For NiSe2 (CdI2 type), the volume per atom is to be brought to 20.891 Å³, within 0.100 Å³, by choosing the share of Ni replaced by Pt. Calculations with rVV10 in the unnamed code at different settings settle the question. Here the available settings are 0, 33.3, 66.7 and 100 %, and results exist for no others.

We begin at 33.3 % and obtain 19.915 Å³. The value is below the target, but one run alone does not show the direction, so we try 100 % next and obtain 21.782 Å³.

On a straight line through the last two points, the target lies at about 68 %. The closest setting we can use is 66.7 %, and there the result is 20.835 Å³. This meets the target of 20.891 Å³: at 66.7 % the result is 20.835 Å³, after three runs in all.